**A survey of point defects in crystals that contain scandium in search of a wanted defect formation energy**

Which of 15 point defects in crystals that contain scandium has a defect formation energy of 9.5 eV, within 0.6 eV? We answer this by calculating candidates one by one with r2SCAN+rVV10 in the unnamed plane-wave code. For each candidate the outward shift of the neighbours is already known from earlier calculations. These values are collected below.

```
candidate   crystal structure                                                    defect  mean outward shift of neighbours (Å)
ScInO3                    R32                              In vacancy, cell of 39 atoms                                 0.187
ScGe2SbTe5               P3m1               Te vacancy (next to 3 Sc), cell of 35 atoms                                 0.127
Sc2AlSi2               P4/mbm                       Si-on-Sc antisite, cell of 30 atoms                                -0.003
YScInN3                  I4mm                              Sc vacancy, cell of 29 atoms                                 0.230
ScAl3O6                    R3                Al vacancy (site 3 of 3), cell of 39 atoms                                 0.164
Sc2AlGaO6                  R3                              Al vacancy, cell of 39 atoms                                 0.210
Y2ScAlO6                   R3  O vacancy (next to 1 Al, 1 Sc and 2 Y), cell of 39 atoms                                 0.004
ThSc3As4                Pm-3m                       Sc-on-Th antisite, cell of 32 atoms                                -0.098
ScAl3Ga2N6                 Cm                 N vacancy (site 3 of 6), cell of 35 atoms                                -0.024
Sc2Ge2Te5               P-3m1                              Ge vacancy, cell of 35 atoms                                 0.005
Sc3Ga2InN6               P3m1                       Sc-on-In antisite, cell of 48 atoms                                -0.033
Sc7P3                  P6_3mc                Sc vacancy (site 1 of 3), cell of 39 atoms                                 0.019
ScAlGaInO6                 R3                       Al-on-In antisite, cell of 40 atoms                                -0.166
ScZn3AlO6                 R3m         Al-on-Zn antisite (site 2 of 3), cell of 33 atoms                                -0.169
LiSc2Co               Heusler                       Li-on-Sc antisite, cell of 32 atoms                                -0.019
```

Earlier results for point defects in crystals that contain scandium show that those with a larger outward shift of the neighbours mostly have a higher defect formation energy. This guides the choice of the next candidate. For the Al-on-Zn antisite in ScZn3AlO6, the first candidate, the result is -2.0 eV. The value lies below the target, so the next candidate should have a larger outward shift of the neighbours. We choose the Te vacancy in ScGe2SbTe5 (0.127 Å) and obtain 3.5 eV. Since the result is too low, we move to the Sc vacancy in YScInN3, whose outward shift of the neighbours of 0.230 Å is larger. Its result is 9.6 eV. The result agrees with 9.5 eV within the tolerance, so this is the crystal that was sought.